Among 12 films that contain arsenic, we look for one with an electron affinity of 3.6 eV, to within 0.1 eV. Candidates are calculated one after another with r2SCAN+rVV10 in VASP. The geometries are those obtained by relaxing each crystal with r2SCAN. The band gap of every candidate is already known from earlier calculations. The table lists these values.

```
candidate        crystal structure    film  band gap (eV)
In3As2P(100)                 I-4m2   8.5 Å           1.23
GaInAsN(11-20)                P3m1   7.5 Å           0.81
Al3SbAs2(11-20)               P3m1   8.3 Å           1.21
Ga2AsN(11-20)                  R3m   3.6 Å           2.36
Ga3AsN2(110)                Cmc2_1  10.3 Å           1.51
MgSiAs2(110)                 I-42d   4.2 Å           1.41
BaRu2As2(101)               I4/mmm   3.9 Å           0.17
In2AsP(11-20)                 P3m1   8.4 Å           1.59
BeSnAs2(110)                 I-42d  11.9 Å           0.57
AlInAs2(11-20)                 R3m   8.4 Å           1.53
InAs(10-10)               wurtzite   3.7 Å           1.69
Al2InSbAs2(100)               Imm2  10.5 Å           0.86
```

Earlier results for films that contain arsenic show that those with a larger band gap mostly have a smaller electron affinity. This guides the choice of the next candidate. The calculation for BeSnAs2(110), the first candidate, gives 4.6 eV. Above the target: the next choice is Ga2AsN(11-20), with a larger band gap of 2.36 eV, giving 3.3 eV. A straight line through the last two points reaches the target at a band gap near 1.95 eV. Closest among the rest is InAs(10-10), with 1.69 eV, giving 3.6 eV. This crystal is the one sought, and the search ends.